# Search over pressure for a given volume per atom of TiPt3Si4 (Pm)

The aim of this series of runs is to find the pressure at which the volume per atom of TiPt3Si4 (Pm) reaches 15.11 Å³, within 0.03 Å³. Each run is a PBE calculation in VASP. Because runs are possible only at 0, 1.5, 3, 4.5 and 6 GPa, any setting outside this list lies beyond what the data set can address.

The search begins at 0 GPa, where the result is 15.52 Å³. The value so far was too high, and since pressure lowers the volume per atom, the search moved to 3 GPa, which gave 15.23 Å³. A linear estimate from the last two runs places the target near 4.2 GPa, so the next run is made at the nearest available setting, 4.5 GPa. It yields 15.09 Å³. With this the search was complete, since the result is within the tolerance.

All of the runs discussed so far are collected in the following table, in the order in which they were made.

```
pressure (GPa),volume per atom (Å³)
0,15.52
3,15.23
4.5,15.09
```